## Locating a wanted ionisation energy among films that contain gallium

Which of the 12 films that contain gallium reaches an ionisation energy of 7.07 eV, within 0.04 eV, follows from calculations with PBEsol+D3(BJ) in GPAW 26.7.0, run for one candidate at a time. The crystal structures come from an earlier relaxation with a different method, PBEsol. For each candidate, the band gap is already known from earlier calculations:

```
candidate         crystal structure                     film  band gap (eV)
Ga2PN(11-20)                   P3m1                    7.0 Å           1.12
Ga4Sb2AsP(11-20)                  –    8 Å, P at the surface           0.85
Ga2O3(100)                        –  12 Å, Ga at the surface           2.19
GaCuSO(11-20)                  P3m1                    3.5 Å           1.52
Ga2AsP(11-20)                  P3m1                    3.9 Å           1.88
AlGa2P3(100)                  I-4m2                    7.7 Å           1.23
GaN(110)                zinc blende                    7.9 Å           1.61
Ga3SbAs2(010)                  Imm2                   12.3 Å           0.57
AlGaSbAs(11-20)                 R3m                    8.4 Å           0.79
Al2GaAsP2(010)                 Imm2                    5.9 Å           0.21
AlGaSbP(11-20)                 P3m1                   12.3 Å           0.69
GaIn4P5(100)                   Imm2                    8.2 Å           1.23
```

Earlier results for films that contain gallium show that those with a larger band gap mostly have a higher ionisation energy. This guides the choice of candidates.

Starting with Ga4Sb2AsP(11-20), the search obtains 4.75 eV. Too low. A candidate with a larger band gap follows, namely Ga2O3(100) at 2.19 eV, and yields 7.08 eV. This matches the target of 7.07 eV, and the search ends after two runs.